### The biaxial strain in the (010) plane required for a target mean nearest-neighbour distance in W3MoS8 (Imm2)

At which biaxial strain in the (010) plane does W3MoS8 (Imm2) attain a mean nearest-neighbour distance of 2.3956 Å, to within 0.0009 Å? This was determined from r2SCAN+D3(BJ) calculations performed with VASP 6.6.1. Calculations are available only at the following settings: -3, -2, -1 and 0 %.

The first run, at -2 %, gives 2.3899 Å. It is known that stretching a crystal usually moves its atoms apart. As the value so far was too low, the search moved to -1 %, where the result was 2.3960 Å. This lies within the tolerance of the target value, and the search therefore stops here.